The aim is to find, by calculation with SCC-DFTB in DFTB+, the biaxial strain in the (0001) plane for which the maximum zone-centre phonon frequency without LO shift of Si (R-3) equals 479.82 cm⁻¹ within 0.80 cm⁻¹. Calculations are available at -1, -0.5, 0, +0.5 and +1 % and at no other settings.

Starting at 0 % gives a value of 484.35 cm⁻¹. This is too high. Since a single run does not show in which direction to move, a second run is made at +1 %. It gives 476.33 cm⁻¹.

Fitting a straight line to the last two runs gives an estimate of about +0.56 % for the target. With +0.5 % as the nearest available setting, the result is 480.33 cm⁻¹. That is close enough to the target of 479.82 cm⁻¹, so no further run is needed.

All runs described above are collected in the following table, in the order in which they were carried out.

| strain (%) | max. phonon at Γ, no LO shift (cm⁻¹) |
|---|---|
| 0 | 484.35 |
| 1 | 476.33 |
| 0.5 | 480.33 |